This search looks for the pressure that gives BaBr2 (Pnma) a static permittivity of 7.90, to within 0.10. Each run is a PBEsol calculation in Quantum ESPRESSO 7.5. Calculations are available only at 0, 2, 4 and 8 GPa.

The first run, at 0 GPa, gives 10.57. A result that is too high at an extreme setting leaves settings on one side only. The search therefore continued with 4 GPa. This run gave 8.24. The last run came closer without reaching the target. The search continues to 8 GPa. This yields 7.97. The result lies within the tolerance. No further runs were needed.